## Biaxial strain in the (001) plane at which TmZn (CsCl type) attains the wanted mean nearest-neighbour distance

Sought is the biaxial strain in the (001) plane at which TmZn (CsCl type) has a mean nearest-neighbour distance of 3.0398 Å, within 0.0010 Å. Calculations with CHGNet 0.3.0 in the chgnet package are used. Only -2.4, -1.2, 0, +1.2 and +2.4 % are supported as settings for new runs.

Starting at +1.2 %, the result is 3.0549 Å.

It is known that stretching a crystal usually moves its atoms apart. With the current value too high, 0 % was therefore chosen next, and 3.0465 Å was obtained.

Linear estimation from the last two runs gives about −1.0 %. The run is made at −1.2 %, the closest available, with the result 3.0401 Å.

This is within the tolerance, and the search ends.